**Finding the strain along [0001] under uniaxial stress that gives WSiGe (P3_212) a chosen volume per atom**

At which strain along [0001] under uniaxial stress does WSiGe (P3_212) reach a volume per atom of 14.13 Å³, within 0.01 Å³? We determine this by r2SCAN+D3(BJ)-ATM calculations with the unnamed plane-wave code. The runs can only be carried out at the following settings: -1.5, -0.75, 0, +0.75 and +1.5 %.

The first run, at 0 %, gives 14.05 Å³.
Known from physics: stretching a crystal usually gives it more volume. With the current value too low, the search moves to +0.75 % and obtains 14.09 Å³.
A straight line through the two latest points gives about +1.50 %. We run the nearest available setting, +1.5 %, and get 14.13 Å³.
With this, the target of 14.13 Å³ is met within the tolerance, and the search stops.

All of the runs discussed so far are gathered below, in the order in which they were made.

```
strain (%)  volume per atom (Å³)
0                          14.05
0.75                       14.09
1.5                        14.13
```